For Ge8Se5S3 (C2/m), the goal is a volume per atom of 21.687 Å³ within 0.030 Å³, and PBE calculations in CP2K are used to find the pressure that achieves it. Because the runs could be performed only at 0, 0.5, 1 and 1.5 GPa, the search for the wanted value is restricted to these settings.

At 0 GPa, the initial run gives 21.856 Å³.

The value so far was too high. Because pressure lowers the volume per atom, the next run used 0.5 GPa, which gave 21.669 Å³. The value is therefore acceptable, and the search concludes after two runs in total.